Using SevenNet-l3i5 in SevenNet, we look for the strain along [001] under uniaxial stress at which TiSiO4 (Cmmm) has a volume per atom of 9.412 Å³, give or take 0.010 Å³. The available settings are 0, +1.5, +3 and +4.5 %. Calculations at any other setting cannot be requested.

The first run, at 0 %, gives 9.334 Å³. The current value is too low. Since stretching a crystal usually gives it more volume, the next setting has to lie on the side that corrects this, which is +1.5 %. It gives 9.386 Å³. The last step went the right way but not far enough, so the next run is at +4.5 %, further on. It gives 9.482 Å³. Fitting a straight line to the last two runs places the target at about +2.3 %. We take +3 %, the nearest available setting, which yields 9.435 Å³. The search ends without a setting inside the tolerance. The target of 9.412 Å³ falls between the results of +1.5 % and +3 %, two neighbouring settings, but neither lands close enough. The better of them is +3 %, at 9.435 Å³. Linear interpolation between the two results gives about +2.3 % for the target.